At which pressure does TaSO (Pmn2_1) reach a lattice parameter a of 3.117 Å, within 0.001 Å? We settle this with PBE calculations done in CP2K. Only the settings 0, 1.5, 3 and 6 GPa are available for runs.

The first run, at 0 GPa, gives 3.122 Å. Our current value was too high. Physics helps here: pressure usually shortens the lattice parameters. That fixes the side of the next setting, 3 GPa, and the run there gave 3.110 Å. Drawing a straight line through the last two results puts the target at roughly 1.2 GPa. The next run was therefore at 1.5 GPa, the nearest available setting, and gives 3.117 Å. This lies close enough to the target value of 3.117 Å, so no further runs are needed.

The following table gives every run from this report, listed in the order in which it was done.

| pressure (GPa) | a (Å) |
|---|---|
| 0 | 3.122 |
| 3 | 3.110 |
| 1.5 | 3.117 |